## SnO2 (rutile): setting the band gap by biaxial strain in the (100) plane

Our goal here: a band gap of 3.090 eV for SnO2 (rutile), within 0.010 eV, by choosing the right biaxial strain in the (100) plane. All runs are done with HSE06 in VASP. You can pick from -2.25, -1.5, -0.75 and 0 %, and no other settings are possible for the runs.

Our starting point is 0 %, with a result of 2.899 eV. The first run, at the outermost setting, gave a value that is too low. With that, the search can only move in one direction. Next comes -0.75 %, with a result of 2.993 eV. Drawing a straight line through the last two results, the target lies near -1.52 %. The nearest available setting, -1.5 %, gives 3.092 eV. That is close enough to 3.090 eV, and the search ends after three runs.